## Adjusting the pressure to set the lattice parameter a of AlCu2Ir (R3m)

The search concerned AlCu2Ir (R3m): at which pressure would its lattice parameter a be 4.095 Å, within 0.002 Å? It was carried out with PBEsol in VASP. No settings other than 0, 2.5, 5 and 7.5 GPa could be used for the runs.

The search began at 0 GPa, where the value came out at 4.111 Å.

The value obtained so far was too high. Since pressure usually shortens the lattice parameters, the next run used 5 GPa, which gave 4.080 Å.

A straight line through the last two runs reached the target at about 2.6 GPa. The nearest available setting was 2.5 GPa, which gave 4.095 Å.

It fell within the tolerance, so the search stopped at this point.